MnCo2Pb (Heusler) with the strain along [001] under uniaxial stress varied to match a required density

The exercise asked at which strain along [001] under uniaxial stress the density of MnCo2Pb (Heusler) reached 11.326 g/cm³, within 0.005 g/cm³. Calculations with MS-B86bl in VASP 6.6.1 were used to answer it. Calculations were limited to the settings -1.5, -0.75, 0, +0.75 and +1.5 %.

We began at 0 % and obtained 11.283 g/cm³. At this stage the value was too low. It is known that stretching a crystal usually lowers its density. The search therefore continued with -1.5 %, and the result was 11.328 g/cm³. This fell within the tolerance, so the search was complete after two runs.